Among 12 crystals that contain silicon, we looked for a crystal with a minimum direct gap of 0.834 eV, within 0.100 eV. Each candidate was calculated separately with r2SCAN in the unnamed plane-wave code.

Earlier calculations had given the mean nearest-neighbour distance for every candidate. The values were as follows.

```
candidate,structure,mean nearest-neighbour distance (Å)
Ca3SiO,Imma,2.5050
SiGe5N8,Cc,1.7949
Sr4AlGa3Si4H4,P3m1,2.1010
ZnSiO3,R-3,1.8113
Ba2SiGeO6,Fm-3m,2.0526
Si4PbC5,P3m1,1.9039
SiGe,P2_1/m,2.3768
ZrHf2SiO8,Pmm2,1.9713
HfSi5N8,R-3m,1.8403
Hf2SiSnO8,Immm,1.9043
MgSiAsP,I2_12_12_1,2.3593
Zn4SiGeSn2O12,R3,1.8980
```

For crystals that contain silicon, earlier results had shown that the mean nearest-neighbour distance and the minimum direct gap mostly moved in opposite directions, with a larger mean nearest-neighbour distance giving a smaller minimum direct gap. We relied on this when choosing.

First, HfSi5N8 was calculated, giving a minimum direct gap of 2.446 eV. Because the last result was too high, Sr4AlGa3Si4H4, with a larger mean nearest-neighbour distance of 2.1010 Å, was calculated next and gave 1.256 eV. With the result too high, we chose MgSiAsP, whose mean nearest-neighbour distance of 2.3593 Å was larger. Its calculation gave 1.559 eV. MgSiAsP did not follow the rule of thumb, and its result ended further from the target. The mean nearest-neighbour distance therefore did not fully decide the outcome, and we carried on. Since the value was too high, the next candidate had a larger mean nearest-neighbour distance. This was Ca3SiO, with a mean nearest-neighbour distance of 2.5050 Å, and it gave 0.296 eV. Drawing a straight line through the last two results gave a mean nearest-neighbour distance of about 2.4429 Å for the target. We chose SiGe, whose mean nearest-neighbour distance of 2.3768 Å was nearest among those left, and obtained 0.863 eV. This was the crystal in question, found after five runs.